# Finding the pressure that gives BaZrAl2O6 (P4/mmm) the wanted density

Goal: find the pressure at which BaZrAl2O6 (P4/mmm) has a density of 6.382 g/cm³, give or take 0.030 g/cm³. Method: LAK in VASP 6.6.1. The runs are limited to the following settings: 0, 5, 10 and 20 GPa.

Starting at 10 GPa gives 6.144 g/cm³.

Pressure raises the density. Given that the value is too low, 20 GPa is the sensible next setting, and it gives 6.380 g/cm³.

This one is inside the tolerance, and the search ends with two runs.